At which share of Sn replaced by Pb does the density of CsSnI3 (P4/mbm) reach 4.51 g/cm³, within 0.02 g/cm³? To answer this I ran calculations with PBE in Quantum ESPRESSO. Runs are possible only at the following settings: 0, 25, 50, 75 and 100 %.

At 75 %, the first calculation gave 4.61 g/cm³. Since the value was too high and the direction was not yet known, I made a second run at 25 %, obtaining 4.40 g/cm³.

A linear estimate based on the last two runs gives about 51 %, so I took the nearest available setting, 50 %. It gave 4.51 g/cm³. As this is within the tolerance, no further runs were needed. The search took three runs in total.

The following table summarises each run in turn, from first to last.

```
share replaced (%)  density (g/cm³)
75                             4.61
25                             4.40
50                             4.51
```